## Selection of a crystal with a given density of states near the Fermi level from crystals of two elements

The task is to find, among 10 crystals of two elements, one whose density of states near the Fermi level equals 0.45 states/eV per atom within 0.02 states/eV per atom. Each candidate is calculated in turn with ABINIT 10.8.3 at the revPBE level. The geometries used here had been relaxed with r2SCAN.

The following table gives the mean atomic mass, already known, for every candidate.

| candidate | structure | mean atomic mass (u) |
|---|---|---|
| CuPt | CsCl type | 129 |
| BaPt5 | P6/mmm | 185 |
| Ta2S5 | I4/mmm | 75 |
| WN | wurtzite | 99 |
| SiC | NiAs type | 20 |
| NbN | wurtzite | 53 |
| PdTe2 | CdI2 type | 121 |
| CuPt | R-3m | 129 |
| AlPt | R-3m | 111 |
| BaAu5 | P6/mmm | 187 |

For crystals of two elements, a higher density of states near the Fermi level has mostly been found together with a higher mean atomic mass in earlier results, and candidates are chosen on this basis.

The first crystal calculated is NbN, with a density of states near the Fermi level of 0.29 states/eV per atom. Since the result is too low, a higher mean atomic mass is required. The candidate Ta2S5 (75 u) gives 0.44 states/eV per atom. This crystal is accordingly taken as the one that was looked for, and no further crystals are examined.